Matching a wanted effective electron mass across crystals that contain germanium

Among 13 crystals that contain germanium, one with an effective electron mass of 0.21 mₑ within 0.03 mₑ is sought. r2SCAN calculations in the unnamed plane-wave code, one candidate at a time.

From previous calculations, the candidates have the following minimum direct gaps:

```json
[
  {"candidate": "BaSrGe2O6", "structure": "Fm-3m", "minimum direct gap (eV)": 0.4},
  {"candidate": "Hf2SiGeO8", "structure": "I-4m2", "minimum direct gap (eV)": 5.7},
  {"candidate": "Zn2GeSnAs4", "structure": "I-4", "minimum direct gap (eV)": 0.5},
  {"candidate": "SiGe6O8", "structure": "F-43m", "minimum direct gap (eV)": 3.0},
  {"candidate": "Sr3GeSe", "structure": "P3m1", "minimum direct gap (eV)": 0.9},
  {"candidate": "GeSn5N8", "structure": "I-4", "minimum direct gap (eV)": 0.7},
  {"candidate": "ZnAg2GeTe4", "structure": "I-4", "minimum direct gap (eV)": 0.4},
  {"candidate": "MgAg2GeSe2S2", "structure": "Fmm2", "minimum direct gap (eV)": 0.8},
  {"candidate": "Si3GeSeN4O", "structure": "P1", "minimum direct gap (eV)": 4.3},
  {"candidate": "GeS2", "structure": "I-42d", "minimum direct gap (eV)": 3.1},
  {"candidate": "BaSr2MgGe2O8", "structure": "P-3m1", "minimum direct gap (eV)": 4.7},
  {"candidate": "Si2GeCO8", "structure": "C2", "minimum direct gap (eV)": 5.5},
  {"candidate": "Si7GeC8", "structure": "R3m", "minimum direct gap (eV)": 3.2}
]
```

Earlier results for crystals that contain germanium show that a larger minimum direct gap mostly goes with a larger effective electron mass. This guides the choice of candidates.

For ZnAg2GeTe4, the first candidate, effective electron mass is 0.06 mₑ.

Since the target is undershot, the next candidate is Sr3GeSe, whose minimum direct gap is larger at 0.9 eV, and it returns 0.21 mₑ.

Close enough to 0.21 mₑ, so this is the crystal sought.